### Finding the strain along [0001] under uniaxial stress at which ScCuS2 (P3m1) reaches a set band gap

Question: which strain along [0001] under uniaxial stress gives ScCuS2 (P3m1) a band gap of 2.072 eV, within 0.004 eV? It is answered by runs with B3LYP in PySCF 2.15.1. The crystal structures were relaxed beforehand with another method, PBEsol. Results can be obtained for -0.8, 0, +0.8 and +1.6 %, and for no other settings.

To begin, 0 % is tried, giving 2.118 eV. One run cannot tell which way lowers the value, so the next is at +1.6 %. It gives 2.045 eV. Next comes +0.8 %, the available setting nearest to +1.01 %, where a straight line through the last two runs reaches the target. It gives 2.071 eV. That result is close enough to the target of 2.072 eV, and the search stops after three runs.

All runs described above are listed below in the order in which they were made.

\begin{tabular}{lr}
\hline
strain (\%) & band gap (eV) \\
\hline
0 & 2.118 \\
1.6 & 2.045 \\
0.8 & 2.071 \\
\hline
\end{tabular}